The aim is to find the biaxial strain in the (0001) plane at which the mean nearest-neighbour distance of GaInO3 (R3c) reaches 1.991 Å, within 0.001 Å. Calculations with PET-MAD-S 1.6 in UPET 0.3.1 answer this. The set of possible settings was limited to -0.8, 0, +0.8 and +1.6 %.

We begin at 0 %. The result is 1.975 Å. The value obtained so far is too low. Since stretching a crystal usually moves its atoms apart, the search moves to +1.6 %. This run gives 1.990 Å. This is close enough to the target value of 1.991 Å. The search therefore ends.